Among 8 crystals of space group Pm, we look for one with a Young's modulus of 273 GPa, to within 3 GPa. Each candidate is calculated in turn with PET-OMat-S, using UPET 0.3.1.

Before choosing, we list the volume per atom of each candidate, which earlier calculations have already provided.

| candidate | volume per atom (Å³) |
|---|---|
| TiAl2Co2W | 13.42 |
| TaNiIr2Si4 | 14.23 |
| Ga4TeSeS2 | 27.07 |
| FeMoPbP | 16.76 |
| Y4Sc2InBN8 | 14.15 |
| Si3Sn3N8 | 13.58 |
| Ti2PtIrSi4 | 14.66 |
| Co3NiSb3As5 | 17.78 |

For crystals of space group Pm, earlier results suggest that where the volume per atom is larger, the Young's modulus is mostly lower. That points us toward the next candidate. For Y4Sc2InBN8, the first candidate, the Young's modulus is 137 GPa. We are below the target, so we move to a smaller volume per atom and take TiAl2Co2W (13.42 Å³). The result is 271 GPa. This is the crystal we were looking for, and the search ends here.